Among 12 films with (11-20) faces, the search looks for an ionisation energy of 4.492 eV, allowing 0.060 eV. Each candidate is calculated separately with PBE in the unnamed code. Earlier calculations give the band gap of each candidate:

```
candidate            crystal structure                    film  band gap (eV)
K4ZnP2(11-20)                     R-3m                   5.7 Å          0.539
Al4Ga6Bi5Sb5(11-20)                  –  9 Å, Bi at the surface          0.532
Sn4PbTe2S3(11-20)                  R3m                   6.5 Å          0.513
In2SbP(11-20)                     P3m1                  17.8 Å          0.223
Zn2Cd2Te3Se(11-20)                 R3m                   6.7 Å          1.505
MgSnO3(11-20)                      R-3                   8.0 Å          1.337
SnPbSe2(11-20)                    R-3m                  17.3 Å          0.577
Zn2TeSe(11-20)                       –  8 Å, Te at the surface          2.150
Cd2TeSe(11-20)                    P3m1                   6.8 Å          1.655
Al2PN(11-20)                      P3m1                  15.7 Å          0.527
Mg2Zn8Te5S5(11-20)                   –  8 Å, Te at the surface          2.282
CuInS2(11-20)                 P6_3/mmc                   5.9 Å          1.054
```

For films with (11-20) faces, earlier results link a larger band gap to a higher ionisation energy in most cases. Candidates are chosen with this in mind. Run 1: Mg2Zn8Te5S5(11-20), with an ionisation energy of 5.583 eV. This is too high, so the next candidate has a smaller band gap: Cd2TeSe(11-20), with 1.655 eV. It gives 5.615 eV. Contrary to the rule of thumb, Cd2TeSe(11-20) lies further from the target. Factors other than the band gap play a part. The search goes on. Since the value is above the target, the search moves to a smaller band gap. CuInS2(11-20), at 1.054 eV, yields 5.532 eV. The value is too high. The candidate Sn4PbTe2S3(11-20) has a smaller band gap, 0.513 eV, and its result is 4.398 eV. The last two results define a straight line that reaches the target at a band gap of about 0.558 eV. The next candidate, SnPbSe2(11-20) (0.577 eV), gives 4.498 eV. The crystal meets the criterion, so no further candidate is needed. Total: five runs.